**Crystals of space group Pmmm that contain platinum with a specified volume per atom**

Target: volume per atom = 13.5 Å³ ± 0.2 Å³. Candidates: 11 crystals of space group Pmmm that contain platinum. Method: PET-OMat-S in UPET, one candidate per run.

The mean atomic mass of each candidate is already known and is listed below.

```
candidate    mean atomic mass (u)
Mg3PtTe2Se2                  85.1
FePt2Re                     158.1
MnFe2Ni2Pt3                 108.7
NiPtMo2                     111.4
Mn6CoPt5                    113.7
Fe3Ni3Pt2                    91.7
CuPt3                       162.2
MnFe3Co2Pt2                  91.3
Al4NiPtIrRu                  81.9
Fe2Ni4PdPt                   81.0
HgPt10Si2Pb                 172.5
```

In earlier results for crystals of space group Pmmm that contain platinum, the volume per atom mostly rises with the mean atomic mass: a higher mean atomic mass goes with a larger volume per atom. The candidates are chosen accordingly.

Calculation begins with NiPtMo2, which gives 14.4 Å³.

The result exceeds the target. The next candidate has a lower mean atomic mass: MnFe2Ni2Pt3 (108.7 u), giving 13.4 Å³.

This crystal is the one sought, and the search ends after two runs.